The task is to find, among 10 crystals of space group P31m, a crystal with a band gap of 0.654 eV. The tolerance is 0.050 eV. The calculations use PBEsol in Quantum ESPRESSO, one candidate at a time. The following table gives one known value per candidate, the mean atomic mass.

| candidate | mean atomic mass (u) |
|---|---|
| ZrRuSb | 105 |
| Cd5CuO6 | 60 |
| YSc3Ga3In2As9 | 74 |
| MgZn5O6 | 37 |
| Ga6P5N | 49 |
| Cd6TeSe3S2 | 92 |
| Fe2Co3Ni3Pd | 63 |
| In6Sb5N | 109 |
| Ga5BAs6 | 67 |
| Sc2Al3InN6 | 31 |

Within crystals of space group P31m, crystals with a higher mean atomic mass mostly show a smaller band gap. This comes from earlier results. It guides which candidate we try.

The search begins with Cd5CuO6, which gives 0.000 eV.

Since the result is too low, the next candidate has a lower mean atomic mass. It is Sc2Al3InN6, whose mean atomic mass is 31 u. The calculation gives 2.583 eV.

By a straight line through the last two results, the target lies near a mean atomic mass of 53 u. We take Ga6P5N, whose mean atomic mass of 49 u is closest among those left. It gives 0.637 eV.

This is within the tolerance of the target. This crystal is the one we were looking for.